The task: find the share of B replaced by Al at which the electron affinity of BN (single layer) comes to 1.19 eV, within 0.06 eV. The runs use PBE in VASP. Each run must use one of the listed settings. These are 0, 25, 50, 75 and 100 %.

We start at 75 %. The result is 2.40 eV. Above target. To learn which way to move, a second run is made at 25 %. It gives 1.50 eV. The linear estimate from the last two runs is 8 %. Nearest to that is 0 %, which gives 1.16 eV. Close enough. The target of 1.19 eV is reached, and the search ends after three runs.

The next table collects the runs described above. Their order is the order in which they were made.

| share replaced (%) | electron affinity (eV) |
|---|---|
| 75 | 2.40 |
| 25 | 1.50 |
| 0 | 1.16 |